The task is to find, among 11 crystals that contain thorium, a crystal whose Debye temperature is 243.32 K to within 9.00 K. I run PBEsol calculations in the unnamed plane-wave code for one candidate after another. From earlier calculations I already know the mean nearest-neighbour distance of each candidate:

```
candidate,structure,mean nearest-neighbour distance (Å)
ThAl8Ni4,I4/mmm,2.5862
ThAl,Cmcm,2.8806
Th3YN4,Pm-3m,2.5358
ThNaCuS3,Cmcm,2.4924
ThZr2O6,P-31m,2.1211
ThPtSn,half-Heusler,2.9172
ThNiSn,half-Heusler,2.8136
Th2AlH4,I4/mcm,2.1856
ThSn3,Cu3Au type,3.3144
ThPdSn,half-Heusler,2.9063
ThGa2C,R-3m,2.0998
```

Earlier results on crystals that contain thorium link a larger mean nearest-neighbour distance to a lower Debye temperature in most cases, and I rely on that when picking candidates.

The first candidate is Th2AlH4. Its Debye temperature comes out as 378.96 K. That is too high, so I turn to a crystal with a larger mean nearest-neighbour distance: ThAl8Ni4, whose mean nearest-neighbour distance is 2.5862 Å. It gives 514.79 K. With ThAl8Ni4 the value moved the wrong way, which shows that the mean nearest-neighbour distance is not the only thing that matters. The search goes on. To bring the value down, I go to a crystal with a larger mean nearest-neighbour distance: ThPtSn (2.9172 Å). It gives 222.68 K. The linear estimate from the last two results is a mean nearest-neighbour distance of about 2.8938 Å. Among the remaining crystals, ThPdSn with 2.9063 Å is nearest, and its result is 239.42 K. This is the crystal I was looking for, so the search ends here.